**Finding the biaxial strain in the (0001) plane at which WMoSe2S2 (P-6m2) reaches a target volume per atom**

The aim is the biaxial strain in the (0001) plane that brings the volume per atom of WMoSe2S2 (P-6m2) to 17.61 Å³, within 0.02 Å³. Calculations with PET-OMAD-S+D3(BJ) in UPET answer this. The accessible settings are limited to -1, -0.5, 0 and +0.5 %.

At 0 %, the first run yields 17.48 Å³.

The value so far is too low. Since stretching a crystal usually gives it more volume, the next setting is +0.5 %, which gives 17.61 Å³. The target of 17.61 Å³ is thus met within tolerance, after two runs.